Tuning the minimum direct gap of GaN (wurtzite) by biaxial strain in the (11-20) plane

At what biaxial strain in the (11-20) plane does GaN (wurtzite) have a minimum direct gap of 1.446 eV, within 0.030 eV? Calculations with LDA in VASP 6.6.1 answer this. The data cover the settings 0, +1.2, +2.4 and +3.6 % and no others.

The search begins at 0 %, with a result of 2.113 eV. Too high a value at the very first setting, which lies at one end of the range, leaves settings on one side only. Of these, +2.4 % is tried next and gives 1.682 eV. Drawing a straight line through the two latest results puts the target near +3.7 %. At +3.6 %, the nearest setting, the result is 1.454 eV. The search is complete after three runs, since the result lies within the tolerance.